Tuning the density of Co3Sn2S2 (R-3m) by biaxial strain in the (10-10) plane

At which biaxial strain in the (10-10) plane does the density of Co3Sn2S2 (R-3m) come to 7.156 g/cm³, within 0.020 g/cm³? We answer this with MACE-MPA-0 calculations in MACE 0.3.16. Runs are available at 0, +1.5, +3 and +4.5 % and at no other setting.

Our first run uses 0 % and returns 7.299 g/cm³.
With the value too high, the study turns to the side that the physics favours, because stretching a crystal usually lowers its density. It runs +1.5 % and obtains 7.156 g/cm³.
The value is close enough to the target, so the search concludes after two runs.